Which of these 9 crystals of space group I-4 has a density of 4.79 g/cm³, within 0.07 g/cm³? I calculated the density with PBEsol in VASP 6.6.1, one candidate at a time.

For each candidate the mean atomic mass is already known and given here.

```
candidate    mean atomic mass (u)
Al4SbAsP2                    45.8
ZnAlGaSe4                    68.3
SiPbO4                       49.9
CrAgMoBiO8                   49.4
GaInCdSe4                    87.5
MgAg2GeTe4                  102.9
ZrGe5Pb4                    128.3
InCdAgSiSe4                  84.9
AlInCu2Te4                   97.4
```

In earlier results for crystals of space group I-4, the density is mostly higher when the mean atomic mass is higher. This trend guides the choice. For MgAg2GeTe4, the first one I calculated, the density is 5.51 g/cm³. That is too high, so next is a crystal with a lower mean atomic mass: GaInCdSe4, with 87.5 u. It gives 5.50 g/cm³. Since the result is above the target, I picked ZnAlGaSe4, with a lower mean atomic mass of 68.3 u. Its result is 4.81 g/cm³. This crystal fits the target within the tolerance, and I stopped the search after three runs.